For In2AsN (Pmn2_1), the share of In replaced by Ga is changed until the volume per atom comes to 19.16 Å³, within 0.20 Å³. Method: PBE. Program: Quantum ESPRESSO. Runs are available only at 0, 25, 50, 75 and 100 %.

Starting at 100 % gives 16.97 Å³. The first run used the setting at the end of the range, and its value was too low. Only settings on one side remain. The next run uses 50 % and gives 19.20 Å³. This meets the target of 19.16 Å³. No further runs. For exactly 19.16 Å³, interpolation between runs gives about 50.9 %.